Target volume per atom of SiGeO4 (P-42_1m): scan over biaxial strain in the (001) plane

The question was at which biaxial strain in the (001) plane the volume per atom of SiGeO4 (P-42_1m) would come to 8.488 Å³, with a tolerance of 0.020 Å³. Calculations with PBEsol in VASP 6.6.1 were used to answer it. Calculations were possible only at -1, 0, +1 and +2 %, so the search was restricted to these settings.

The search began with a run at 0 % and a result of 8.619 Å³. The next setting followed from physics: stretching a crystal usually gives it more volume. As the value was too high, we ran -1 %, which gave 8.498 Å³. The value fell within the tolerance around the target of 8.488 Å³, which ended the search.